## Finding the strain along [110] under uniaxial stress that gives Nb2MnO6 (P4_2/mnm) the wanted transverse strain

At which strain along [110] under uniaxial stress does the transverse strain of Nb2MnO6 (P4_2/mnm) come to 0.12 %, within 0.02 %? Calculations with PBEsol in Quantum ESPRESSO 7.5 answer this. You may choose from -1.6, -0.8, +0.8 and +1.6 %, and no other settings are possible.

The search begins at +0.8 %, which gives -0.12 %. So far the result is too low, and it is known that a crystal that is stretched in one direction usually shrinks across it. The search therefore continues with -1.6 % and obtains 0.25 %. Taking a straight line through the last two points, the target falls at about -0.76 %. Running at the nearest setting, -0.8 %, gives 0.12 %. The target of 0.12 % is now met within the tolerance, and the search is complete.